Which biaxial strain in the (010) plane gives Ga2O3 (C2/m) a minimum direct gap of 2.27 eV, within 0.01 eV? Runs with PBEsol in VASP settle it. Calculations can be done at -1.5, -0.75, 0, +0.75 and +1.5 % and at no other setting.

First run: 0 %, result 2.23 eV. That is too low, and one run does not show which way to go. A second run at +0.75 % gives 2.17 eV. A straight line through the last two runs reaches the target at about -0.50 %. The nearest available setting is -0.75 %, which gives 2.29 eV. Neither neighbour is within the tolerance: -0.75 % and 0 % bracket 2.27 eV but both miss. Closest: -0.75 %, at 2.29 eV. A straight line between the two gives roughly -0.50 %.